Tuning the volume per atom of Si2GeC (Cm) by strain along [100] under uniaxial stress

At which strain along [100] under uniaxial stress does the volume per atom of Si2GeC (Cm) come to 14.820 Å³? The answer is found by calculations with r2SCAN in the unnamed code. A deviation of up to 0.010 Å³ is accepted. Only the settings 0, +1, +2 and +3 % are available for runs.

At 0 %, the first run gives 14.639 Å³. The value so far is too low. Since stretching a crystal usually gives it more volume, the next setting is taken from the side this points to. That setting is +2 %. It gives 14.817 Å³. This value lies within the tolerance. The search is complete after two runs.